Finding the pressure that gives MnCuO2 (P-1) a desired lattice parameter a

Suppose we need the lattice parameter a of MnCuO2 (P-1) to be 2.8641 Å, within 0.0020 Å. Calculations with r2SCAN in VASP 6.6.1 tell us which pressure achieves this. Calculations are available only at the following settings: 0, 1.5, 3 and 4.5 GPa.

At 0 GPa, the first run gives 2.8783 Å. The value so far is too high. Since pressure usually shortens the lattice parameters, the next setting to try is 1.5 GPa, which gives 2.8689 Å.

That moved in the right direction without reaching the target. A run further on, at 3 GPa, gives 2.8598 Å. The two neighbouring settings 1.5 GPa and 3 GPa bracket the target of 2.8641 Å, and neither comes within the tolerance. The nearer result belongs to 3 GPa and equals 2.8598 Å. Drawing a straight line between the two results suggests that the target would be reached at about 2.3 GPa.